At what pressure does the transverse speed of sound of TiH2 (I4/mmm) equal 2.95 km/s to within 0.02 km/s? This is determined by PBEsol calculations in VASP 6.6.1. Calculations are available only at the following settings: 0, 3, 6, 9 and 12 GPa.

The search begins at 0 GPa, where the value obtained is 2.55 km/s. An extreme setting was used first and gave a value below the target. The search is thus confined to the settings on the opposite side, of which 6 GPa is taken next. It yields 2.81 km/s. A straight line through the last two runs reaches the target at about 9.2 GPa. The nearest available setting is 9 GPa, which gives 2.94 km/s. The deviation from 2.95 km/s is within the tolerance. The search is complete after three runs.